### Searching among crystals of space group P-4m2 for a wanted elastic constant C12

My aim was to find a crystal among 10 crystals of space group P-4m2 with an elastic constant C12 of 64 GPa, allowing a deviation of 3 GPa. Each candidate was calculated separately with PBEsol in VASP. The following table shows the formation energy of the candidates, as known from earlier calculations.

\begin{tabular}{lr}
\hline
candidate & formation energy (eV/atom) \\
\hline
ZrHfGe2O8 & -2.584 \\
In4Sb3N & 0.154 \\
MgZnO2 & -2.091 \\
InNiSb2 & 0.087 \\
Zr3HfO8 & -3.567 \\
Ga2AsP & -0.352 \\
Zn2TeSe & -0.511 \\
AlInB2N4 & -0.596 \\
GaIn3N4 & -0.135 \\
Al3InAs2N2 & -0.544 \\
\hline
\end{tabular}

I chose the next candidate based on earlier results for crystals of space group P-4m2, where a higher formation energy usually comes with a lower elastic constant C12. I started with Zr3HfO8, which gave 229 GPa. To bring the result down, I went to InNiSb2, which has a higher formation energy (0.087 eV/atom). Its result was 59 GPa. The straight line through the two most recent results meets the target at a formation energy of about -0.020 eV/atom. The nearest candidate still left was GaIn3N4 (-0.135 eV/atom), which gave 64 GPa. This crystal matches the target of 64 GPa within the tolerance, which ended my search.